At which biaxial strain in the (001) plane does the static permittivity of Y2TeO2 (I4/mmm) come to 22.6, within 0.4? This is determined from PBEsol calculations carried out in VASP. Within the present scheme, calculations are possible exclusively at -1, 0, +1 and +2 %.

Starting at +1 %, the calculation returns 24.9.

This is too high, and a single run does not show in which direction to move. A second run is therefore made at +2 %, giving 28.0.

Linear estimation from the last two results places the target near +0.3 %. The closest setting available is 0 %, where the value is 22.7.

This value meets the target of 22.6 within the tolerance, and no further run is needed.

The runs described above are listed below in the order in which they were performed.

```
strain (%)	static relative permittivity
1	24.9
2	28.0
0	22.7
```